### Screening crystals that contain germanium by formation energy

We calculate the formation energy of 11 crystals that contain germanium with MACE-MPA-0 in MACE, one candidate at a time, until one comes within 0.070 eV/atom of -1.464 eV/atom.

Here is the volume per atom for each candidate, as found in earlier calculations.

| candidate | structure | volume per atom (Å³) |
|---|---|---|
| Hf2Si3Ge | C2 | 16.524 |
| Si8GeSn2Pb | Cm | 24.405 |
| Mg4SiGeO8 | I-4 | 12.155 |
| ZnGeO3 | R-3c | 11.588 |
| Ge4Te3S | Pm-3m | 25.536 |
| MgGeSbN | P3m1 | 21.204 |
| SiGeSn | Cm | 25.791 |
| TaNb2Ge6 | C222 | 16.272 |
| Pd5PtSiGe2 | Pm | 15.241 |
| GeO2 | Fd-3m | 21.367 |
| Pt2SiGe | Cm | 15.973 |

In earlier results for crystals that contain germanium, the formation energy was mostly higher where the volume per atom was larger. We use that to pick the next candidate.

For Pt2SiGe, the first candidate, we get -0.581 eV/atom. Too high, so we pick a candidate with a smaller volume per atom. ZnGeO3 has 11.588 Å³ and gives -1.511 eV/atom. This crystal meets the target within the tolerance. The search took two runs in total.